Which of 14 crystals that contain silver has a formation energy of -0.955 eV/atom, within 0.050 eV/atom? We calculated the formation energy with PBE in VASP, one candidate at a time. The candidates and their previously known mean atomic mass are as follows.

| candidate | mean atomic mass (u) |
|---|---|
| InAgBi2 (Immm) | 160.16 |
| InCuAg2 (Pmm2) | 98.53 |
| Cu3Ag3SnSb (Pmm2) | 94.34 |
| Ag2AuSn (P3m1) | 132.85 |
| AgAu4Sb (P-6m2) | 169.59 |
| Cs2Ag2IBr5 (Fmm2) | 100.80 |
| Ag2BrCl (Fd-3m) | 82.77 |
| KAgBr2 (P4/mmm) | 76.69 |
| RbK2Cr2AgO8 (P-3m1) | 35.97 |
| Ag3Bi2PSe6 (P-3m1) | 103.86 |
| Li2AgP (P6_3/mmc) | 38.18 |
| YAgSe2 (P3m1) | 88.68 |
| AgAu4Pd (P-6m2) | 167.03 |
| Zr3Ag4Ge2 (P-62m) | 94.49 |

Earlier results establish a tendency within crystals that contain silver: those with a higher mean atomic mass mostly have a higher formation energy. The candidates were chosen with this in mind.

The calculation for Ag2AuSn, taken first, gives 0.061 eV/atom. As the result exceeds the target, we turned to a crystal with a lower mean atomic mass, namely KAgBr2 (76.69 u), which yields -0.940 eV/atom. The result lies within the tolerance, and this crystal is therefore the one sought.